For In3Ni2 (P-3m1), which pressure brings the basal-plane Drude plasma energy to 5.829 eV, within 0.020 eV? We calculate it with PBEsol, using VASP 6.6.1. Any run has to use one of 0, 3, 6 and 9 GPa. Settings in between are not available.

Starting from 0 GPa, we obtain 5.532 eV. The first run used a setting at the end of the range. Its result was too low. Only settings on one side remain. The next run uses 3 GPa. It gives 5.643 eV. A linear estimate through the last two runs points to about 8.0 GPa. We run the nearest setting, 9 GPa, and obtain 5.835 eV. That is within the tolerance, so the search stops here.